This study searches for the strain along [010] under uniaxial stress that brings the volume per atom of NaY2ScS4 (C2/m) to 20.355 Å³, to within 0.020 Å³, using PET-MAD-S 1.6 calculations in UPET 0.3.1. Runs can be performed at -3, -1.5, 0, +1.5 and +3 %, and at no settings in between.

Starting from 0 %, the first result is 20.475 Å³. At this point the result is too high. It is known that stretching a crystal usually gives it more volume. This points the search toward -1.5 %, where the value is 20.352 Å³. This meets the target of 20.355 Å³ within the tolerance, so the search stops after two runs. An interpolation between the calculated points places the exact value of 20.355 Å³ at about -1.46 %.